Question: at which pressure does the effective hole mass of H5C9Cl (P-1) reach 1.99 mₑ, within 0.08 mₑ? We answer it with calculations using rev-vdW-DF2 in VASP 6.6.1. Structure relaxation was done separately, with r2SCAN+D3(BJ). The available settings are 0, 2, 4 and 6 GPa. There are no runs at any other setting.

At 0 GPa, the result is 3.25 mₑ.

We started at one end of the settings and landed too high. So the search continues on the only side left, with 4 GPa, giving 1.94 mₑ.

That is close enough to 1.99 mₑ, within the tolerance, so the search ends after two runs.